The task is to find, among 12 crystals of space group Pmm2, a crystal whose mean nearest-neighbour distance is 2.5189 Å within 0.0200 Å. Calculations with revTPSS in VASP treat one candidate after another. For every candidate, the mean atomic mass is known in advance:

| candidate | mean atomic mass (u) |
|---|---|
| VCd2SbAs4 | 87.2 |
| LiScTeS | 52.9 |
| MgCdSnO3 | 50.6 |
| TaWC2 | 97.2 |
| WMoN2 | 77.0 |
| GaIn3As4 | 89.2 |
| CdHgTeSe | 129.9 |
| TiPbSeO2 | 73.2 |
| TaCd2SbAs4 | 103.4 |
| ZnCdSnO3 | 57.4 |
| Ta3Al3Ru2 | 103.2 |
| NbCd2SbAs4 | 92.4 |

Among crystals of space group Pmm2, a higher mean atomic mass has mostly gone with a larger mean nearest-neighbour distance in earlier results, and the search uses this.

First comes Ta3Al3Ru2, whose mean nearest-neighbour distance is 2.6496 Å. The result is above the target. We turn to NbCd2SbAs4, whose mean atomic mass is lower at 92.4 u, and obtain 2.5654 Å. A straight line through the last two results puts the target at a mean atomic mass of about 86.4 u. Of the remaining candidates, VCd2SbAs4 comes nearest, with 87.2 u, and it gives 2.4990 Å. That settles the search: this crystal is the one wanted.